**Pressure as a means of setting the lattice parameter a of CoNiRuSi6 (Imm2)**

The aim is to find, by calculation with PBEsol in VASP 6.6.1, the pressure for which the lattice parameter a of CoNiRuSi6 (Imm2) equals 3.7156 Å within 0.0030 Å. Calculations are available at 0, 3, 6 and 9 GPa and at no other settings.

The search opens with a run at 6 GPa, which gives 3.7370 Å.

With the current result too high, the next step follows from the fact that pressure usually shortens the lattice parameters. That step is 9 GPa, and its value is 3.7177 Å. The target of 3.7156 Å is thereby met within the tolerance, after two runs in all.